Finding the strain along [1-100] under uniaxial stress at which BaSrMn2O6 (P-6m2) reaches a chosen density

For BaSrMn2O6 (P-6m2), the question is what strain along [1-100] under uniaxial stress gives a density of 5.283 g/cm³, within 0.007 g/cm³. Runs at different settings were calculated in VASP with PBE. Only a fixed set of settings is available for the runs, namely -2.4, -1.2, 0, +1.2 and +2.4 %.

The first run, at 0 %, gives 5.314 g/cm³. Because stretching a crystal usually lowers its density, and the value at this point is too high, it makes sense to move to +1.2 %. This run gave 5.279 g/cm³. This is within the tolerance of the target, so the search ends here.